Which biaxial strain in the (0001) plane brings the volume per atom of ZnGaAsS (R3m) to 21.01 Å³? We accept anything within 0.05 Å³. To find out, we run r2SCAN in the unnamed code. Nothing between the listed points is computed. The available settings are -1.6, -0.8, 0, +0.8 and +1.6 %.

Start with 0 %. The value comes out at 21.27 Å³.
Right now we are too high. From physics, stretching a crystal usually gives it more volume. So the next run should use -0.8 %. That run gives 21.01 Å³.
This is close enough to 21.01 Å³. We are done, after two runs.